Target for this search: a minimum direct gap of 2.31 eV for Zn2SiSnO6 (R3), within 0.02 eV, set by choosing the biaxial strain in the (0001) plane. The runs are done with PBEsol in VASP. Runs are possible only at the following settings: 0, +0.8, +1.6 and +2.4 %.

The first run, at 0 %, gives 2.43 eV.

Starting from an end setting gave a result that is too high. The search therefore proceeds in the one direction left open, to +1.6 %, where the result is 2.20 eV.

A straight line through the last two runs reaches the target at about +0.83 %. The nearest available setting is +0.8 %, which gives 2.32 eV.

This meets the target: at +0.8 % the value is 2.32 eV, after three runs.